# Adjustment of the in-plane Young's modulus of BN (single layer) by share of N replaced by P

The following runs, performed with PBE in VASP 6.6.1, seek the share of N replaced by P that brings the in-plane Young's modulus of BN (single layer) to 171 N/m, with a tolerance of 7 N/m. Calculations are available only at the following settings: 0, 25, 50, 75 and 100 %.

At 75 %, the initial calculation yields 152 N/m.
Being too low, this value calls for a second run, since the direction cannot be inferred from one point. At 50 % the result is 176 N/m.
The deviation from the target is within the tolerance, and the search stops here.